Which of 12 crystals that contain chromium has a volume per atom of 15.3 Å³, within 0.3 Å³? The volume per atom is calculated with PBEsol in SIESTA for one candidate at a time. The following table gives the known mean atomic mass of every candidate.

```
candidate    structure  mean atomic mass (u)
LiCrS2           P-3m1                  30.8
Sr3Cr2Br2O5     I4/mmm                  50.6
Cr4AlCuS8        F-43m                  39.6
CrSb         NiAs type                  86.9
CrN           P6_3/mmc                  33.0
ZnCr6GeC2       P4/mmm                  47.4
HfCrMo2           P2/m                 105.6
Cr2S3O3           Cmmm                  31.0
NbCrN2            P3m1                  43.2
Cr2HgS4         spinel                  61.8
VCr          CsCl type                  51.5
MnCrN2F2          Cmmm                  28.8
```

Among crystals that contain chromium, a higher mean atomic mass has mostly gone together with a larger volume per atom in earlier results, and the choice of candidates follows this trend. The calculation for the first candidate, Cr2S3O3, yields 16.1 Å³. The result is too high. The next candidate therefore has a lower mean atomic mass: MnCrN2F2, at 28.8 u, which gives 11.0 Å³. Too low a result calls for a higher mean atomic mass. The choice falls on LiCrS2, whose mean atomic mass is 30.8 u, and it gives 15.3 Å³. With this result the search is complete after three runs, and this crystal is the one sought.